I wanted one of 13 crystals of three elements with an elastic constant C11 of 197 GPa, within 9 GPa. The candidates were calculated one by one with LDA in CP2K. From earlier calculations we already know the volume per atom of every candidate:

| candidate | volume per atom (Å³) |
|---|---|
| Al2GaP3 (I-4m2) | 19.91 |
| Ga2AsP (R3m) | 20.93 |
| CdZnS2 (P3m1) | 21.41 |
| MgGeN2 (R3m) | 11.69 |
| Ge2Se3S (P3m1) | 20.89 |
| ZnCdTe2 (R3m) | 30.36 |
| Al2Ge2S5 (P-3m1) | 18.02 |
| Al2HgTe4 (P-42m) | 30.99 |
| CsBiO3 (cubic perovskite) | 16.28 |
| Zn4Te3Se (P-43m) | 25.91 |
| ScAlN2 (R-3m) | 9.48 |
| PbTiO3 (P4mm) | 12.12 |
| AgSbI4 (P3m1) | 32.65 |

The earlier results for crystals of three elements point to a trend: a larger volume per atom mostly goes along with a lower elastic constant C11. That's what guides the choice here.

1. Starting with ScAlN2, the calculated elastic constant C11 is 496 GPa.
2. Too high. Moving to a larger volume per atom, the next candidate is Zn4Te3Se (25.91 Å³), which gives 83 GPa.
3. The linear estimate from the last two results is a volume per atom of about 21.37 Å³. CdZnS2 comes closest among those left, with 21.41 Å³, and gives 101 GPa.
4. The value falls short, so the search moves to a smaller volume per atom. CsBiO3, with 16.28 Å³, comes out at 199 GPa.

This crystal fits 197 GPa, which means the search is over after four runs.